Calculations with PBEsol in SIESTA determine the strain along [0001] under uniaxial stress that brings the density of LiVO2 (R-3m) to 4.571 g/cm³ within 0.004 g/cm³. Calculations can be run at -3, -2, -1 and 0 % and at no other settings.

Starting at 0 %, the result is 4.521 g/cm³. As stretching a crystal usually lowers its density, a value that is too low points to -2 %. That run gives 4.574 g/cm³. That matches 4.571 g/cm³ within tolerance, and the search stops here, after two runs.